The question here is which thickness of a film with (0001) faces brings the density of states near the Fermi level of Ni3S2 (R32) to 0.868 states/eV per atom, within 0.020 states/eV per atom. We answer it with PBEsol calculations in GPAW. Runs are possible at 7, 9.3, 11.7 and 14 Å, and at no other settings.

A first calculation at 14 Å yields 0.712 states/eV per atom.
The opening run sat at one end of the range of settings, and its value was too low. With only one direction left to explore, we move to 11.7 Å, which produces 0.760 states/eV per atom.
That step went the right way but not far enough, so the next run is at 7 Å, further on. It gives 1.084 states/eV per atom.
The target lies between the results at 7 Å and 11.7 Å, so the next run is at 9.3 Å, in between. It gives 0.863 states/eV per atom.
That is close enough, and the search ends.